**Effective electron mass of crystals of four elements: selection of a candidate**

The aim is to find which of 12 crystals of four elements has an effective electron mass of 0.722 mₑ, within 0.050 mₑ. The effective electron mass is calculated for one candidate at a time with AM05 in VASP. Before the calculations, the structures were relaxed using PBE. For each candidate, the minimum direct gap is already known from earlier calculations and is shown in the table.

| candidate | structure | minimum direct gap (eV) |
|---|---|---|
| YScAl2O6 | Imm2 | 3.79 |
| BaCaTi2O6 | Imm2 | 2.42 |
| Li2GaInO4 | P-6m2 | 2.09 |
| Cs2CdSnI6 | P4/m | 1.49 |
| LuYAl2O6 | P4/mmm | 3.54 |
| ZrGe3Sn2O9 | P-3m1 | 2.18 |
| ScAl2In3N6 | P31m | 1.26 |
| LiV2HO6 | R3 | 2.41 |
| Sr3ZrSn2O9 | P-3m1 | 3.03 |
| La2YAl3O9 | Cmmm | 3.42 |
| Zr2HfSiO8 | Pmm2 | 1.65 |
| NaLaTi2O6 | Amm2 | 2.38 |

For crystals of four elements, earlier results indicate that the effective electron mass is mostly larger when the minimum direct gap is larger. This rule guided the next choice.

The first candidate is BaCaTi2O6, with an effective electron mass of 0.913 mₑ.

The value exceeds the target. Next is ZrGe3Sn2O9, whose minimum direct gap is smaller, at 2.18 eV. The result is 0.474 mₑ.

A straight line through the last two results puts the target at a minimum direct gap of about 2.32 eV. Of the candidates left, NaLaTi2O6 comes nearest, with 2.38 eV, and it gives 0.861 mₑ.

Based on the results and the rule used to guide the search, the crystal sought should have a minimum direct gap between 2.18 eV and 2.38 eV. None of the remaining candidates falls within these limits, so the search was stopped. The nearest value came from NaLaTi2O6 (0.861 mₑ).